At which biaxial strain in the (010) plane does BaTiO3 (Amm2) have a mean nearest-neighbour distance of 2.069 Å, within 0.001 Å? To be answered by PBEsol calculations in VASP 6.6.1. Runs are available only at -1.5, -0.75, 0, +0.75 and +1.5 %.

Run 1, at +0.75 %: 2.074 Å. The result is too high, and stretching a crystal usually moves its atoms apart. That points to 0 %, which was run next and gives 2.072 Å. Continue further, to -0.75 %: 2.069 Å. This is within the tolerance around the target of 2.069 Å, so the search ends here after three runs.